We determine the strain along [100] under uniaxial stress for which the density of Ta3SbO10 (Pm) comes to 5.81 g/cm³, within 0.01 g/cm³, by a sequence of calculations with PBEsol in VASP 6.6.1. At settings other than -1.6, -0.8, 0, +0.8 and +1.6 %, no runs could be done.

Starting at 0 %, one obtains 5.89 g/cm³. It is known that stretching a crystal usually lowers its density. With the current value too high, the search therefore moves to +0.8 %, where the result is 5.86 g/cm³.

A straight line fitted through the two latest points meets the target near +2.13 %. The closest setting available, +1.6 %, yields 5.81 g/cm³. With this value the tolerance is met, and the search is complete.